### Searching among films that contain cobalt for a chosen surface energy

The target is a surface energy of 2.239 J/m², with a tolerance of 0.070 J/m², and the candidates are 12 films that contain cobalt. Their surface energy is calculated one by one with LDA in VASP 6.6.1.

Earlier calculations provide the mean nearest-neighbour distance of each candidate, and the table below summarises them.

\begin{tabular}{lrrr}
\hline
candidate & crystal structure & film & mean nearest-neighbour distance (Å) \\
\hline
TiCoNi2Si2(010) & Pmc2\_1 & 20.5 Å & 2.2756 \\
MnCo2Si(110) & Heusler & 7.8 Å & 2.3268 \\
LuCoTeSe(11-20) & P3m1 & 5.6 Å & 2.4431 \\
FeCo(110) & CsCl type & 3.9 Å & 2.3044 \\
Co3NiSi2(010) & P2\_1/m & 5.5 Å & 2.2759 \\
CoOsSb4(110) & P2/m & 8.5 Å & 2.4745 \\
Al5Co2(001) & C2/m & 11.9 Å & 2.3983 \\
CoSn(10-10) & P6/mmm & 14.9 Å & 2.5239 \\
Al8Co3(100) & C2/m & 8.1 Å & 2.3896 \\
CoNiSi2(010) & Pmn2\_1 & 10.3 Å & 2.2411 \\
FeCoNi(100) & C2/m & 5.9 Å & 2.3852 \\
Co2NiSi6(10-10) & P-3m1 & 6.5 Å & 2.2552 \\
\hline
\end{tabular}

Earlier results suggest a useful rule for films that contain cobalt: where the mean nearest-neighbour distance is larger, the surface energy is mostly lower. The search followed this rule in choosing candidates.

As a starting point, Al8Co3(100) is calculated, giving a surface energy of 1.054 J/m². As this is below the target, the next candidate is Co2NiSi6(10-10), whose mean nearest-neighbour distance of 2.2552 Å is smaller. Its calculation yields 2.229 J/m². This value meets the target within the tolerance, so this crystal is the one being looked for.